### Finding a crystal with a target minimum direct gap among crystals of space group C2/m that contain oxygen

This section describes a search among 9 crystals of space group C2/m that contain oxygen for a minimum direct gap of 2.8 eV, within a tolerance of 0.1 eV. Each candidate was calculated in turn with PBE as implemented in VASP. We did not relax the structures again. They had already been relaxed with PBEsol. The table below lists the mean atomic mass of each candidate, which is already known.

| candidate | mean atomic mass (u) |
|---|---|
| HfGe3O8 | 44 |
| Al4GeO8 | 24 |
| GaIn2Cu3O6 | 49 |
| Sr2MgB2O6 | 29 |
| Bi4PClO4 | 97 |
| Zr3HfO8 | 48 |
| Sr2CdTeO6 | 51 |
| LiNbO3 | 30 |
| ScTaO4 | 48 |

Earlier results for crystals of space group C2/m that contain oxygen show that those with a higher mean atomic mass mostly have a smaller minimum direct gap. We use this to guide the choice of candidates.

We started with GaIn2Cu3O6, which gives 1.0 eV. Too low a value calls for a lower mean atomic mass. The next candidate is Al4GeO8, at 24 u, and it gives 3.9 eV. The linear estimate based on the last two results is a mean atomic mass of about 33 u. We therefore calculated LiNbO3, whose mean atomic mass of 30 u is the closest among those left, and obtained 3.8 eV. This is above the target, so we turned to HfGe3O8, whose mean atomic mass of 44 u is higher. Its result is 1.9 eV. The search did not yield a suitable crystal for the target of 2.8 eV. Based on the values obtained and the rule used to choose candidates, such a crystal should have a mean atomic mass between 30 u and 44 u. There is no untried candidate in this range. The nearest value was that of HfGe3O8, 1.9 eV.